Searching films that contain molybdenum for a given density of states near the Fermi level

We seek, among 14 films that contain molybdenum, one with a density of states near the Fermi level of 0.718 states/eV per atom (tolerance 0.010 states/eV per atom). Candidates are calculated one by one with PBE in the unnamed plane-wave code.

The following table lists the mean nearest-neighbour distance for each candidate, taken from earlier calculations.

```
candidate,crystal structure,film,mean nearest-neighbour distance (Å)
TaW2Mo(001),–,"9 Å, Ta at the surface",2.6962
WMoN(110),P2/m,9.9 Å,2.1069
TaW2Mo4(001),–,"10 Å, Ta at the surface",2.6629
NbMo3Si2Ge2(100),–,"10 Å, Nb at the surface",2.5330
WMo(010),Cmmm,18.0 Å,2.7082
Zr2NbMoC4(010),C2/m,4.8 Å,2.1620
W5Mo(010),Cmmm,6.8 Å,2.6971
TaW2MoN4(11-20),P3m1,5.7 Å,2.0782
WMoSi3Ge(010),Amm2,4.6 Å,2.5477
WMoSi4(100),Cmmm,9.1 Å,2.5412
W2Mo5(001),C2/m,10.5 Å,2.6318
NiMoP2(10-10),P6_3/mmc,5.8 Å,2.2996
FeMoAs2(100),Pmn2_1,10.0 Å,2.4208
Ni6MoSi6(10-11),P6/mmm,3.7 Å,2.2489
```

We are guided by earlier results for films that contain molybdenum: where the mean nearest-neighbour distance is larger, the density of states near the Fermi level is mostly higher as well.

The calculation for NiMoP2(10-10), taken first, gives 0.637 states/eV per atom. The result is too low, so a crystal with a larger mean nearest-neighbour distance comes next: NbMo3Si2Ge2(100), with a mean nearest-neighbour distance of 2.5330 Å. It gives 0.648 states/eV per atom. The value is too low. Moving to a larger mean nearest-neighbour distance, TaW2Mo4(001) (2.6629 Å) gives 0.875 states/eV per atom. A linear estimate from the last two results gives a mean nearest-neighbour distance of roughly 2.5731 Å. The closest remaining candidate is WMoSi3Ge(010), at 2.5477 Å, which gives 0.713 states/eV per atom. The result agrees with the target of 0.718 states/eV per atom within the tolerance, so this is the crystal sought.